We look for a crystal among 14 crystals of space group P1 that contain selenium whose lattice parameter b is 6.5643 Å, to within 0.0600 Å. Each candidate is calculated separately with LDA, using CP2K.

The table below lists the mean atomic mass of each candidate, which is already known.

```
candidate,mean atomic mass (u)
Mo3Se2S4,64
GaAg2BSeS3,59
Al3GaTeSeS2,53
Al3Ga5Te2Se2S4,61
Ge4Sn2TeSe5,88
AlGa3TeSeS2,63
Ga2CuAgTe2SeS,85
GeSeS,61
Te5Se,119
TeSe5,87
GaAg2BSe3S,71
Ge2SnTe2Se,100
SnSeS,77
Si2Se3S,54
```

For crystals of space group P1 that contain selenium, earlier results indicate that the lattice parameter b is mostly larger when the mean atomic mass is higher. The next candidate is chosen with this in mind. We begin with Si2Se3S. Result: 5.7566 Å. The value falls short of the target. A candidate with a higher mean atomic mass is SnSeS (77 u), and its result is 6.4437 Å. Joining the two latest results by a straight line, we expect the target near a mean atomic mass of 81 u. We take Ga2CuAgTe2SeS, whose mean atomic mass of 85 u is nearest, and obtain 5.8669 Å. Contrary to the rule of thumb, Ga2CuAgTe2SeS took us further from the target. The mean atomic mass evidently does not decide everything, and the search goes on. Since we are below the target, we move to a higher mean atomic mass. Ge2SnTe2Se, at 100 u, gives 7.1818 Å. A straight line through the last two results puts the target at a mean atomic mass of about 93 u. Of the remaining candidates, Ge4Sn2TeSe5 (88 u) comes nearest. It gives 7.0253 Å. Since we are above the target, we move to a lower mean atomic mass. TeSe5, at 87 u, gives 6.5991 Å. Hence this crystal is the one we set out to find, and the search ends.